Sought is the crystal among 13 crystals that contain aluminium with a band gap of 2.26 eV, within 0.20 eV. The band gap is calculated one candidate at a time with HSE06 in the unnamed code. The calculations were based on structures previously relaxed with r2SCAN. For each candidate, the known mean atomic mass is given in the following table.

| candidate | structure | mean atomic mass (u) |
|---|---|---|
| AlCuO2 | P6_3/mmc | 30.63 |
| Ta2AlC | P6_3/mmc | 100.22 |
| TaAlCu2 | P4/mmm | 83.76 |
| Hf2AlN | P6_3/mmc | 99.49 |
| Al2Ag2TeSe3 | C2 | 79.28 |
| TaAl3Ag2 | P4mm | 79.61 |
| MgAl2O4 | spinel | 20.32 |
| Sc2AlN3 | Immm | 26.49 |
| GaAlN2 | R3m | 31.18 |
| ScZnAlO4 | Imma | 28.76 |
| GaAlP2 | P3m1 | 39.66 |
| YSc2AlN4 | R3m | 32.73 |
| Zr2AlRh4As | R-3m | 87.00 |

Among crystals that contain aluminium, a higher mean atomic mass has mostly been found together with a smaller band gap in earlier calculations, and the search is guided accordingly. First, Ta2AlC is calculated. Its band gap is 0.00 eV. The result is too low. Al2Ag2TeSe3, whose mean atomic mass is lower at 79.28 u, follows and gives 2.17 eV. The search among the crystals ends here, since this one fulfils the condition.